### Finding the biaxial strain in the (001) plane that gives ScAlN2 (P-4m2) a set Poisson's ratio

The task: find the biaxial strain in the (001) plane that gives ScAlN2 (P-4m2) a Poisson's ratio of 0.354, within 0.002. We calculate with PBEsol in Quantum ESPRESSO. Only a fixed set of settings is available: -2.4, -1.6, -0.8 and 0 %.

The first run, at 0 %, gives 0.345. With the first run placed at the extreme end of the range and its result too low, the search could only move in one direction. −1.6 % was therefore tried next, giving 0.364.

The linear estimate from the last two runs is about −0.76 %. The nearest setting we can use is −0.8 %. The result is 0.353. This lies within the tolerance of the target, so the search ends.